## The shortest interatomic distance of TiSi2 (Cmcm) as a function of the pressure

Calculations with the unnamed plane-wave code, using PBE, are employed to determine the pressure at which the shortest interatomic distance of TiSi2 (Cmcm) equals 2.407 Å to within 0.001 Å. Calculations are, however, available only at -2, -1, 0, 3, 7, 15, 30, 50, 75 and 100 GPa, so the answer must be drawn from these settings alone.

The calculation at 0 GPa returns 2.404 Å. It is known that pressure usually brings the atoms closer together. As the result obtained so far is too low, the search moves accordingly to -1 GPa, where the value is 2.407 Å. This agrees with the target of 2.407 Å to within the tolerance, and the search ends after two runs.